Question: which biaxial strain in the (001) plane gives SiO2 (C2/c) a volume per atom of 11.346 Å³, to within 0.040 Å³? Runs with MACE at the MACE-MPA-0 level settle it. We can run at -4.5, -3, -1.5 and 0 % and at no other setting.

At 0 %, the starting value is 11.883 Å³. Because stretching a crystal usually gives it more volume, a result that is too high points to -1.5 %. That run gives 11.621 Å³.

A linear estimate from the last two runs puts the target at about -3.1 %, so we run the closest setting, -3 %, and get 11.362 Å³. The target, 11.346 Å³, is met within tolerance, and the search ends.